### Search over biaxial strain in the (001) plane for a target in-plane stress of BN (zinc blende)

Which biaxial strain in the (001) plane gives BN (zinc blende) an in-plane stress of −19.630 GPa within 2.000 GPa? Calculations with PBE in VASP answer this. Runs are restricted to -2, -1, +1 and +2 %, with no intermediate settings possible.

A first calculation at +2 % returns 16.325 GPa. Because more stretching needs more tensile stress, a value that is too high points to +1 % as the next setting. That run gives 8.447 GPa.

A linear estimate from the last two points gives about −2.6 %. The closest setting available, −2 %, gives −18.852 GPa. This is within the tolerance, so the search ends after three runs.

The table gives every run in the order of execution.

```
strain (%)  in-plane stress (GPa)
2                          16.325
1                           8.447
−2                        −18.852
```